Here the task is to pick, out of 11 crystals that contain nitrogen, one whose band gap is 1.19 eV, within 0.10 eV. Each candidate is run separately with rSCAN in GPAW. Structures came from an earlier relaxation with PBEsol. Below is the mean atomic mass of each candidate, which is known in advance.

| candidate | structure | mean atomic mass (u) |
|---|---|---|
| WMoN | I-4m2 | 98 |
| Ba3BiN | Pm-3m | 127 |
| Ga4AsPN2 | Amm2 | 52 |
| Sc2AlGa3N6 | P3m1 | 34 |
| Si2GeN4 | Imma | 26 |
| GaAlN2 | R3m | 31 |
| HfSi3Ge2N8 | C2 | 37 |
| GaAlN2 | C2 | 31 |
| AlGaInN3 | P3m1 | 42 |
| AlGa5N6 | P3m1 | 38 |
| AlGaSbN | P3m1 | 58 |

For crystals that contain nitrogen, earlier results suggest that a higher mean atomic mass usually comes with a smaller band gap, so the choice follows that trend.

1. A first run on Si2GeN4 yields 2.41 eV.
2. Too high. Moving to a higher mean atomic mass, the next candidate is AlGaSbN at 58 u, giving 0.00 eV.
3. Based on a straight line through the previous two results, a mean atomic mass of about 42 u should do it. That makes AlGaInN3 (42 u) the best choice left, and it gives 1.23 eV.

It falls within the tolerance, so the crystal has been found.